### Locating the biaxial strain in the (001) plane that yields a desired minimum optical phonon frequency for HfO2 (P4_2/nmc)

This section locates the biaxial strain in the (001) plane at which the calculated minimum optical phonon frequency of HfO2 (P4_2/nmc) equals 113 cm⁻¹, within 1 cm⁻¹. All runs use PBEsol in Quantum ESPRESSO 7.5. No setting other than -3, -2, -1 and 0 % can be sampled.

We start at 0 % and obtain 101 cm⁻¹. The first run used a setting at one end of the available range and gave a value below the target, so only settings on one side remain. The next run, at −1 %, gives 110 cm⁻¹. The step was too small, though correctly directed. The next run, at −3 %, gives 118 cm⁻¹. Linear estimation from the two latest runs gives about −1.8 %. The nearest available setting is −2 %, which returns 114 cm⁻¹. The result is close enough to the target of 113 cm⁻¹, so no further runs are needed.